Calculations with r2SCAN in GPAW 26.7.0 are run on 11 films that contain indium, one after the other, until one has an ionisation energy of 6.667 eV within 0.070 eV. Before these calculations, all structures had been relaxed with PBEsol. Earlier calculations provide the band gap for all candidates. They are listed here.

| candidate | crystal structure | film | band gap (eV) |
|---|---|---|---|
| GaInP2(11-20) | R3m | 8.0 Å | 1.6 |
| GaInBP3(11-20) | P3m1 | 7.5 Å | 1.1 |
| Li2In2TeS3(11-20) | – | 8 Å, Te at the surface | 2.3 |
| RbInBr4(010) | P2_1/c | 7.2 Å | 3.2 |
| Ga2InAs2P(11-20) | P3m1 | 8.1 Å | 1.4 |
| In2Tl3I5(110) | – | 15 Å, In at the surface | 1.2 |
| Al8In2O15(0001) | – | 11 Å, In at the surface | 2.5 |
| InAs(110) | – | 9 Å, As at the surface | 1.2 |
| Al5InAs6(010) | Cm | 12.2 Å | 1.3 |
| AlIn2SbAs2(010) | Imm2 | 8.7 Å | 1.0 |
| LiInS2(11-20) | – | 8 Å, S at the surface | 3.0 |

Earlier results for films that contain indium show that those with a larger band gap mostly have a higher ionisation energy. This guides the choice.

AlIn2SbAs2(010) is calculated first. The ionisation energy is 4.910 eV.

To bring the value up, a crystal with a larger band gap is chosen. This is LiInS2(11-20) (3.0 eV), which gives 6.685 eV.

This meets the target of 6.667 eV. The search ends here.